**Target density of HfTaNb2C4 (C2/m) and the corresponding biaxial strain in the (001) plane**

We require the biaxial strain in the (001) plane that brings the density of HfTaNb2C4 (C2/m) to 11.430 g/cm³ (tolerance 0.020 g/cm³). Runs were made with GPAW 26.7.0 at the PBEsol level. Calculations can only be run at the following settings: -3, -2, -1 and 0 %.

The first run, at 0 %, gives 10.939 g/cm³. With the current result too low, the search moves to -2 %, because stretching a crystal usually lowers its density. The new value is 11.268 g/cm³. Drawing a straight line through the two most recent results puts the target near -3.0 %. At -3 %, the closest available setting, the result is 11.433 g/cm³. That is close enough to the target, and the search stops at this point.